Selecting, from crystals of four elements, a crystal of given longitudinal speed of sound

Calculations with SevenNet-l3i5 in SevenNet are used to find, among 10 crystals of four elements, a crystal with a longitudinal speed of sound of 6.14 km/s, within 0.05 km/s. The candidates are treated one at a time. Values of the mean nearest-neighbour distance, obtained in earlier calculations, are available for all candidates and are given below.

| candidate | mean nearest-neighbour distance (Å) |
|---|---|
| Co3IrSi3Ge (R3) | 2.34 |
| Sr2TaRuO6 (P4/mmm) | 2.14 |
| Li2NbBiO6 (P4/m) | 2.10 |
| AlGa3In2P6 (P3m1) | 2.41 |
| SrTi2PbO6 (Fm-3m) | 2.14 |
| KScSn2O6 (Amm2) | 2.11 |
| KLaHf2O6 (P4/mmm) | 2.22 |
| KLaZr2O6 (Pmm2) | 2.20 |
| Zn2SiGeP4 (I-4) | 2.30 |
| LiBeCuIr (F-43m) | 2.43 |

The choice of candidates draws on earlier results for crystals of four elements, which indicate that a larger mean nearest-neighbour distance mostly goes together with a lower longitudinal speed of sound.

As the first candidate, LiBeCuIr is calculated, yielding a longitudinal speed of sound of 5.13 km/s. To raise the result, a candidate with a smaller mean nearest-neighbour distance is selected, namely KLaZr2O6 (2.20 Å). It yields 6.40 km/s. A straight line through the last two results places the target at a mean nearest-neighbour distance of about 2.25 Å. Of the remaining candidates, KLaHf2O6 comes nearest, with 2.22 Å, and it gives 6.16 km/s. KLaHf2O6 meets the target with 6.16 km/s, after three runs.